### Looking through films that contain hydrogen for a given ionisation energy

We have 8 films that contain hydrogen and want one whose ionisation energy is 4.044 eV, plus or minus 0.100 eV. One candidate at a time, we calculate it with PBEsol in the unnamed code. Each candidate's band gap is already known from earlier calculations, and the table shows them.

```
candidate           crystal structure    film  band gap (eV)
Li2HCl(10-10)                    R-3m   6.7 Å            3.0
Li2HIO(001)                      Pnma  13.0 Å            3.9
Li4HN(110)                     I4_1/a   5.1 Å            1.6
Cd2H2BrClO2(11-20)               P3m1   7.4 Å            2.8
CdHClO(11-20)                  P6_3mc   9.1 Å            2.9
LiH(110)                    rock salt   7.0 Å            2.7
RbGaSbH(11-20)                   P3m1  10.9 Å            1.4
LaH3(110)                       Fm-3m   5.8 Å            0.9
```

Earlier results for films that contain hydrogen show that those with a larger band gap mostly have a higher ionisation energy. That gives us a way to choose the next candidate.

1. We start with CdHClO(11-20), and its ionisation energy comes out at 7.033 eV.
2. Too high. We go to a smaller band gap and take LaH3(110), whose band gap is 0.9 eV. That gives 2.543 eV.
3. Using a straight line through the two latest results, we'd want a band gap of about 1.6 eV. Among those left, Li4HN(110) is nearest at 1.6 eV, and its result is 3.352 eV.
4. We're under the target, so the next candidate should have a larger band gap. LiH(110) has 2.7 eV, and it comes out at 4.065 eV.

So this crystal is the match, and the search ends after four runs.